For BiSbTe3 (single layer), we looked for the biaxial strain in its plane at which the mean nearest-neighbour distance was 3.024 Å, give or take 0.002 Å. We ran PBEsol in VASP at one setting after another. We restricted ourselves to -3, -1.5, 0, +1.5 and +3 %, because no calculations could be carried out at any other setting.

The first run, at +3 %, gave 3.048 Å. At this point the value was too high. We knew that stretching a crystal usually moves its atoms apart, so we chose +1.5 % as the next setting, on the side that this pointed to. It gave 3.036 Å.

From the last two points, a straight line gave about 0.0 % for the target. The nearest available setting was 0 %. It gave 3.024 Å. The value lay within the tolerance, and the search was complete after three runs.